**Searching crystals of space group R3c for a chosen band gap**

Which of 14 crystals of space group R3c had a band gap of 3.5 eV, within 0.1 eV? The band gap was calculated for one candidate at a time with LDA in Quantum ESPRESSO. The atomic positions and cells came from an earlier relaxation with PBE.

The known mean atomic mass of the candidates is shown in the following table.

| candidate | mean atomic mass (u) |
|---|---|
| ZnGeO3 | 37.2 |
| ScInO3 | 41.6 |
| RuBiO3 | 71.6 |
| TiIrO3 | 57.6 |
| ZnSnO3 | 46.4 |
| BiFeO3 | 62.6 |
| ScAlO3 | 24.0 |
| TiFeO3 | 30.3 |
| ScGaS3 | 42.2 |
| TiVO3 | 29.4 |
| YFeO3 | 38.5 |
| ScGaO3 | 32.5 |
| TiRuO3 | 39.4 |
| AlGaO3 | 28.9 |

The choice of candidates drew on a pattern seen earlier in crystals of space group R3c: where the mean atomic mass was higher, the band gap was mostly smaller. First came BiFeO3, and its band gap turned out to be 0.0 eV. That was too low, so the next candidate had a lower mean atomic mass: TiFeO3, with 30.3 u. It gave 0.0 eV. Too low, and the search moved to a lower mean atomic mass, choosing ScAlO3 (24.0 u), which gave 4.6 eV. A straight line through the last two results put the target at a mean atomic mass of about 25.5 u. Of the remaining candidates, AlGaO3 came nearest, with 28.9 u, and it gave 3.6 eV. This crystal met the target, and the search ended there.